Setting the band gap of NaBr (rock salt) by varying the biaxial strain in the (111) plane

For NaBr (rock salt), we look for the biaxial strain in the (111) plane that brings the band gap to 4.98 eV, within 0.01 eV. The runs are done with r2SCAN in GPAW 26.7.0. Runs can only be done at 0, +1, +2 and +3 %. Nothing in between is available.

We start at +3 % and obtain 4.72 eV.

Run 1 was at an end of the available range. The value was too low. The search continues on the one remaining side. Setting +2 % gives 4.80 eV.

A straight line through the two latest runs crosses the target at about -0.3 %. The run at 0 %, nearest to this, gives 4.98 eV.

This lies within the tolerance, and the search ends.